## Finding the share of Te replaced by S that gives Zn4Te3Se (R3m) a target density

The question addressed here is what share of Te replaced by S gives Zn4Te3Se (R3m) a density of 5.58 g/cm³, to within 0.05 g/cm³. Each step is a calculation with PET-MAD-S 1.6, carried out in UPET 0.3.1. The available settings are limited to 0, 16.7, 50, 83.3 and 100 %.

A first calculation at 100 % returns 4.46 g/cm³. An undershoot at the very first run, which used the outermost setting, leaves a single direction open. Moving one step in that direction, to 50 %, gives 5.11 g/cm³. A straight line through the last two runs reaches the target at about 14 %. The nearest available setting is 16.7 %, which gives 5.42 g/cm³. Moving further in the same direction, to 0 %, gives 5.55 g/cm³. The value is accepted, being within the tolerance, and the search ends.